Searching crystals of space group P4/mmm that contain platinum for a target net spin moment per atom

Among 8 crystals of space group P4/mmm that contain platinum, the aim is to find one with a net spin moment per atom of 1.1 μB, within 0.1 μB, by calculating the net spin moment per atom with PBE in VASP 6.6.1 for one candidate after another. Prior to the calculations, PBEsol was used to relax the crystal structures.

The density of states near the Fermi level of each candidate is known from earlier calculations and is listed below.

```
candidate	DOS within 0.2 eV of the Fermi level (states/eV per atom)
Co2Ni5Pt	1.443
Fe4Co3Pt	0.716
FePt	0.628
CoPt	1.081
AlNi6Pt	1.396
Fe2Ni5Pt	0.803
FeCo6Pt	1.150
Ni5Pd2Pt	1.555
```

Since earlier results for crystals of space group P4/mmm that contain platinum show a higher density of states near the Fermi level mostly going with a smaller net spin moment per atom, the candidates are chosen accordingly. For Co2Ni5Pt, the first candidate, the result is 0.9 μB. Since the result is too low, the next candidate has a lower density of states near the Fermi level. This is AlNi6Pt, at 1.396 states/eV per atom, and it gives 0.3 μB. Here the rule of thumb fails: AlNi6Pt moved the result away from the target, and the density of states near the Fermi level is clearly not all that counts. The search proceeds. With the result below the target, Fe2Ni5Pt is chosen for its lower density of states near the Fermi level of 0.803 states/eV per atom. It gives 1.2 μB. Since this is within the tolerance of the target value, this crystal is the one that was looked for, found after three runs.